Search over pressure for AgBiNCl (R3m): the lattice parameter a should come to 3.618 Å within 0.002 Å. Calculations: rev-vdW-DF2, VASP. Runs are limited to 0, 0.5, 1, 1.5 and 2 GPa.

Run 1 at 0.5 GPa yields 3.625 Å. The last result is too high, and pressure usually shortens the lattice parameters. The next run therefore uses 1.5 GPa and gives 3.610 Å.

On a straight line through the last two runs, the target falls at about 0.97 GPa. The run at 1 GPa, closest to that, gives 3.617 Å. This meets the target within the tolerance, and no further runs are needed.

All runs described above are listed below in the order in which they were made.

```
pressure (GPa)  a (Å)
0.5             3.625
1.5             3.610
1               3.617
```